Which biaxial strain in the (110) plane brings the band gap of Lu2ScInN4 (I-4m2) to 0.424 eV? We accept results within 0.009 eV. Each run is done with GPAW at the PBEsol level. Runs are only possible at -2.25, -1.5, -0.75 and 0 %.

We start at -2.25 %. The result is 0.364 eV. Run one sat at the edge of the available settings. The value it gave was too low. So the search can only move one way from here. Next up is -1.5 %, which gives 0.428 eV. This meets the target. At -1.5 %, the value is 0.428 eV, after two runs in total.